The aim was to find the strain along [001] under uniaxial stress at which the uniaxial stress of HfNiGe2 (Pmn2_1) reached 1.9 GPa, within 0.2 GPa. Calculations with SevenNet-0 in SevenNet 0.13.0 were used to answer this. Only the settings -2.4, -1.2, +1.2 and +2.4 % were available for the runs.

A first calculation was made at -2.4 %. The result was -1.9 GPa. At this point the result was too low. It is known that more stretching needs more tensile stress. The search therefore moved to +1.2 %, which gave 0.9 GPa.

The last two runs, joined by a straight line, pointed to about +2.5 %. At +2.4 %, the closest available setting, the result was 1.8 GPa. The result lay close enough to the target of 1.9 GPa, so the search stopped here.

Each run from the steps above appears in the table below, listed in the order of execution.

<table>
<tr><th>strain (%)</th><th>uniaxial stress (GPa)</th></tr>
<tr><td>-2.4</td><td>-1.9</td></tr>
<tr><td>1.2</td><td>0.9</td></tr>
<tr><td>2.4</td><td>1.8</td></tr>
</table>